The aim was a band gap of 1.379 eV for Si6GeC5 (P31m), with a tolerance of 0.005 eV, reached by varying the shear strain between [1-100] and [0001]. All runs were done in Quantum ESPRESSO at the AM05 level. The calculations used structures previously relaxed with HSE06. Runs were available for 0, +1.5, +3 and +4.5 %, and only for these.

The run at +3 % came first and yielded 1.347 eV.

The value was below the target. With one run only the direction was unknown, so +1.5 % was tried next, giving 1.380 eV. Since this met the target within the tolerance, the search was complete after two runs.